## Finding the pressure that gives ZnSnO2 (P4/nmm) a target density

Which pressure brings the density of ZnSnO2 (P4/nmm) to 5.8 g/cm³, within 0.1 g/cm³? Calculations with LDA in SIESTA 5.4.2 can answer this. The available settings are limited to 0, 4, 8 and 16 GPa, so the answer has to be taken from among these.

At 0 GPa, the calculation gives 5.5 g/cm³. Because pressure raises the density, and the current value is too low, the appropriate next step is 8 GPa. The run there gives 6.0 g/cm³. Drawing a straight line through the two most recent points puts the target near 4.8 GPa, so the next run is at 4 GPa, the closest setting available, and it yields 5.8 g/cm³. This meets the target within the tolerance. The search is complete after three runs.

The table that follows lists each of the runs described above, in the order in which they were carried out.

```
pressure (GPa)  density (g/cm³)
0                           5.5
8                           6.0
4                           5.8
```